We determine the share of Ca replaced by Sr at which Ca4Al6O13 (I-43m) has a band gap of 3.69 eV. The tolerance is 0.03 eV. Calculations use PBEsol as implemented in Quantum ESPRESSO. Calculations are available only at 0, 25, 50, 75 and 100 %.

We start at 0 %. This gives 3.96 eV. Starting from the end of the range gives a value that exceeds the target. All remaining settings lie on one side. The next choice is 25 %, giving 3.71 eV. With this result inside the tolerance, the search stops.